### Search over pressure for the mean nearest-neighbour distance of Li2BiSbO6 (P4/m)

The aim was a mean nearest-neighbour distance of 2.040 Å for Li2BiSbO6 (P4/m), with a tolerance of 0.002 Å, reached by varying the pressure. All runs were done in UPET at the PET-MAD-S 1.6 level. Runs were available for 0, 3, 6, 9 and 12 GPa, and only for these.

A first run was made at 0 GPa. It gave 2.065 Å. The value so far was too high. Because pressure usually brings the atoms closer together, the next run used 3 GPa, which gave 2.052 Å. A straight line through the last two runs reached the target at about 5.8 GPa. The nearest available setting was 6 GPa, which gave 2.040 Å. The target was reached at 6 GPa, with 2.040 Å. The search took three runs.